Finding the strain along [001] under uniaxial stress that gives MnTeSe (P2_1/c) its target uniaxial stress

This memo tracks a search: for MnTeSe (P2_1/c), what strain along [001] under uniaxial stress brings the uniaxial stress to 2.063 GPa within 0.400 GPa? Each run uses PBEsol in GPAW. Keep in mind that the calculations can only be done at -2.4, -1.2, +1.2 and +2.4 %.

We start at +2.4 % and get 3.512 GPa.
So far the result is too high. We know that more stretching needs more tensile stress, so that points to -1.2 % as the next setting. It gives -2.007 GPa.
The straight line through the two most recent runs hits the target around +1.5 %. At +1.2 %, the nearest available setting, we get 1.840 GPa.
Good enough: it is inside the tolerance band around 2.063 GPa, so no further runs are needed.